Biaxial strain in the (100) plane as a control on the band gap of YTaO4 (P2/c)

I sought the biaxial strain in the (100) plane at which the band gap of YTaO4 (P2/c) comes to 3.923 eV with a tolerance of 0.010 eV, running PBEsol calculations in VASP 6.6.1 at several settings. Calculations are available only at the following settings: -3, -1.5, 0, +1.5 and +3 %.

A first calculation at 0 % yields 3.969 eV. This is too high. Since one run does not tell me in which direction to move, I made a second run at −1.5 %, which gives 3.940 eV. The straight line through the previous two results meets the target near −2.4 %. I chose −3 % as the closest setting and obtained 3.892 eV. No setting meets the tolerance. The target of 3.923 eV lies between the results for −3 % and −1.5 %, two neighbouring settings, but neither comes close enough. The nearer of the two is −1.5 %, with 3.940 eV, and a straight line between the two results reaches the target at about −2.0 %.